**Which biaxial strain in the (100) plane gives the wanted volume per atom for Fe3Co2Ni (P2/m)**

Target: a volume per atom of 11.93 Å³ for Fe3Co2Ni (P2/m), within 0.03 Å³. The setting to vary is the biaxial strain in the (100) plane. All runs use MACE-MPA-0 in MACE 0.3.16. The search is limited to -1, 0, +1 and +2 %. Runs cannot be made at any other setting.

The search starts at 0 %. The result is 11.70 Å³. So far the result is too low. Since stretching a crystal usually gives it more volume, the search moves to +1 %. That run gives 11.85 Å³. The last two runs define a straight line. It meets the target near +1.5 %. The run is made at +2 %, the nearest setting, and gives 11.99 Å³. Settings +1 % and +2 % are adjacent. One result lies above 11.93 Å³ and the other below. Neither falls within the tolerance. The search stops here. The nearest result is 11.99 Å³, from +2 %. A straight-line estimate for the target is about +1.6 %.